Which biaxial strain in the (110) plane gives PbTiO3 (P4mm) an in-plane stress of −3.9 GPa, to within 0.4 GPa? PBEsol runs in Quantum ESPRESSO 7.5 settle this. Only the settings -2, -1, +1 and +2 % are available for runs.

A first run at +2 % yields 3.5 GPa. The result so far is too high. As more stretching needs more tensile stress, the search moves to +1 %, which yields 1.8 GPa. A straight line through the last two runs reaches the target at about −2.4 %. The nearest available setting is −2 %, which gives −4.1 GPa. The result is close enough to −3.9 GPa, and the search is complete after three runs.